**The maximum zone-centre phonon frequency without LO shift of InSe (P6_3/mmc) and the biaxial strain in the (0001) plane needed to reach a given value**

Our aim is to find the biaxial strain in the (0001) plane at which InSe (P6_3/mmc) has a maximum zone-centre phonon frequency without LO shift of 226.66 cm⁻¹, within 0.50 cm⁻¹. To this end we carry out a series of PBE+D3(BJ) calculations in VASP 6.6.1. The only settings at which we can run the calculation are -0.8, 0, +0.8 and +1.6 %.

We begin at 0 %, where the calculation yields 223.00 cm⁻¹. The value is below the target, but from one run alone we cannot tell in which direction to go. A second run at +1.6 % gives 216.69 cm⁻¹. If we draw a straight line through the last two results, it meets the target at roughly -0.93 %. We therefore run at -0.8 %, the closest setting available, and obtain 226.37 cm⁻¹. The result therefore lies close enough to the target of 226.66 cm⁻¹, and we stop after three runs.